**Finding the pressure at which Cd (hcp) reached a chosen minimum optical phonon frequency**

The task was to find the pressure that brought the minimum optical phonon frequency of Cd (hcp) to 49 cm⁻¹, within 1 cm⁻¹. Each run was an LDA calculation done in CP2K 2026.2. We restricted ourselves to 0, 2, 4 and 6 GPa, because no calculations could be carried out at any other setting.

Our first run was at 0 GPa. It gave 40 cm⁻¹. We had started at one end of the range, and the result there was already too low. Because no setting lay further out on that side, the search could only continue in the other direction. The next run used 2 GPa and returned 45 cm⁻¹.

From the last two points, a straight line gave about 3.6 GPa for the target. The nearest available setting was 4 GPa. It gave 48 cm⁻¹. That was close enough, and the search ended here.